The target is a density of 4.85 g/cm³ for Li4NiPdAs4 (C2/m), within 0.01 g/cm³. To find the biaxial strain in the (001) plane that gives it, runs with PET-OMAD-S in UPET 0.3.1 were made. Calculations can only be run at -1, -0.5, 0, +0.5 and +1 %.

The first run, at 0 %, gives 4.79 g/cm³. It is known that stretching a crystal usually lowers its density. As the current value is too low, the next setting is -1 %, and it gives 4.85 g/cm³. With this, the search is complete after two runs.